**Maximum zone-centre phonon frequency without LO shift of ScInN2 (R-3m) as a function of biaxial strain in the (0001) plane**

For ScInN2 (R-3m), the question is which biaxial strain in the (0001) plane gives a maximum zone-centre phonon frequency without LO shift of 545.2 cm⁻¹ within 2.0 cm⁻¹. Each run is a PET-OMat-S calculation in UPET 0.3.1. The answer is limited to the computed settings, which are 0, +1.2, +2.4 and +3.6 %.

The first run, at +2.4 %, gives 526.4 cm⁻¹. Since the result falls short of the target and a single run cannot show the direction, +1.2 % is tried next. The result is 538.4 cm⁻¹.

A linear estimate through the last two points gives about +0.5 %, so the next run is at 0 %. It yields 545.3 cm⁻¹. This value is close enough to 545.2 cm⁻¹, so no further runs are needed. Total: three runs.